## Screening crystals that contain yttrium for a given bulk modulus

The aim is to find which of 15 crystals that contain yttrium has a bulk modulus of 90.3 GPa, within 5.0 GPa. The bulk modulus is calculated with PBE in VASP 6.6.1, one candidate at a time.

For each candidate, the mean nearest-neighbour distance has already been calculated. These values are given in the table that follows.

| candidate | structure | mean nearest-neighbour distance (Å) |
|---|---|---|
| YZn | CsCl type | 3.1000 |
| YSc2InN4 | Cmmm | 2.3239 |
| Y2Pt2BiSb | R3m | 2.8583 |
| Y3PbC | Pm-3m | 2.6621 |
| YSc5N6 | C2/m | 2.2366 |
| Y4PN3 | Pm-3m | 2.5672 |
| YTe | WC type | 3.1187 |
| YGaO3 | P3m1 | 2.0044 |
| YPdGe | half-Heusler | 2.7841 |
| YN | P6_3/mmc | 2.3241 |
| YScCu2 | P4/mmm | 2.9250 |
| YAlN2 | R3m | 2.0024 |
| YAlN2 | P3m1 | 2.0121 |
| YIn3N4 | Cmmm | 2.3517 |
| YBiO4 | I4_1/amd | 2.0709 |

Earlier results for crystals that contain yttrium show that those with a larger mean nearest-neighbour distance mostly have a lower bulk modulus. This guides the choice of candidates.

The search begins with YIn3N4, and the calculation gives 156.0 GPa. This is too high, so the next candidate should have a larger mean nearest-neighbour distance: YScCu2, with 2.9250 Å. It gives 76.4 GPa. From the last two results, a linear estimate puts the target at a mean nearest-neighbour distance of about 2.8249 Å. The best match among the remaining candidates is Y2Pt2BiSb, with 2.8583 Å. It gives 92.9 GPa. Since this result is within the tolerance of the target value, the search among the candidates is complete.